Which of 15 crystals of space group Pmm2 has a transverse speed of sound of 1.87 km/s, within 0.10 km/s? The transverse speed of sound is calculated for one candidate at a time, with SevenNet-l3i5 in SevenNet.

The mean atomic mass is already known for each candidate and is listed below.

| candidate | mean atomic mass (u) |
|---|---|
| Ca2In2O5 | 43 |
| In6Sb3AsP2 | 99 |
| Ni3CuAg2Sn2 | 87 |
| NiRu11 | 98 |
| Si7C | 26 |
| TiMoN2 | 43 |
| Ni3Ag2AuSn2 | 103 |
| BaHf2PbO6 | 80 |
| MnFe2Ni5Pd4 | 74 |
| Ni3Pd3Sn2 | 92 |
| BaSn2PbO6 | 68 |
| Si7Sn | 39 |
| Cu5AuSn2 | 94 |
| In2Ni6BiSb | 91 |
| Ti2VWSi4 | 55 |

Earlier results for crystals of space group Pmm2 show that those with a higher mean atomic mass mostly have a lower transverse speed of sound. This guides the choice of the next candidate.

The first candidate is NiRu11, and its transverse speed of sound comes out as 2.67 km/s. The result exceeds the target. The next candidate therefore has a higher mean atomic mass: Ni3Ag2AuSn2 (103 u), which gives 1.44 km/s. According to a straight line through the last two points, the target lies at a mean atomic mass of about 101 u. The remaining candidate closest to this is In6Sb3AsP2 (99 u), giving 1.91 km/s. This agrees with the target of 1.87 km/s within the tolerance, which identifies the crystal sought after three runs.